**Search among crystals that contain boron for a target effective electron mass**

Among 9 crystals that contain boron, one with an effective electron mass of 0.377 mₑ (tolerance 0.010 mₑ) is sought. Candidates are calculated one by one using LAK in VASP. For each candidate, the band gap from earlier calculations is as follows.

| candidate | structure | band gap (eV) |
|---|---|---|
| AlBAsN | P3m1 | 1.02 |
| AlInB2O6 | R-3 | 4.91 |
| Ga2InB2As5 | I-4m2 | 0.64 |
| Ga2BP3 | I-4m2 | 1.28 |
| In3BAs2P2 | Pmm2 | 0.47 |
| AlIn3B2N6 | Cm | 1.12 |
| AlBAsN | R3m | 1.03 |
| GaIn4BN6 | P3 | 0.78 |
| GaB2PN2 | P3m1 | 1.50 |

For crystals that contain boron, earlier results link a larger band gap to a mostly larger effective electron mass. The next candidate is chosen on that basis.

The first candidate is Ga2InB2As5. Its effective electron mass comes out as 0.096 mₑ.

The value falls short of the target. Next is GaB2PN2, which has a larger band gap (1.50 eV). Result: 0.444 mₑ.

Linear estimate from the last two points: band gap about 1.33 eV. The closest remaining candidate is Ga2BP3, at 1.28 eV, which yields 0.376 mₑ.

That matches the target of 0.377 mₑ, so this crystal is the one sought. The search is complete after three runs.